Using SIESTA and PBEsol, the maximum atomic spin moment of 8 crystals of space group I-4m2 is calculated candidate by candidate until one reaches 3.083 μB within 0.100 μB. Structural relaxation was not part of these runs: it had been done before with PBE.

Here are the candidates together with their density of states near the Fermi level, taken from earlier calculations.

```
candidate  DOS within 0.2 eV of the Fermi level (states/eV per atom)
MnFeNi2                                                        0.722
NbVO4                                                          0.545
TiVO4                                                          0.537
BaCoNiAs2                                                      0.988
Li2CrFeO4                                                      0.530
Li2MnFeO4                                                      0.434
RbMnTe2                                                        0.408
Li2FeNiO4                                                      0.479
```

For crystals of space group I-4m2, a higher density of states near the Fermi level mostly goes with a smaller maximum atomic spin moment, as earlier results show. We use this to choose.

To start, we take NbVO4, which gives 1.676 μB. As the value falls short of the target, the next candidate should have a lower density of states near the Fermi level. This is RbMnTe2, at 0.408 states/eV per atom, which gives 3.986 μB. From a linear estimate, the target corresponds to a density of states near the Fermi level near 0.462 states/eV per atom. The closest remaining crystal is Li2FeNiO4, at 0.479 states/eV per atom, and its result is 3.074 μB. Since this crystal meets the target, the search is complete after three runs.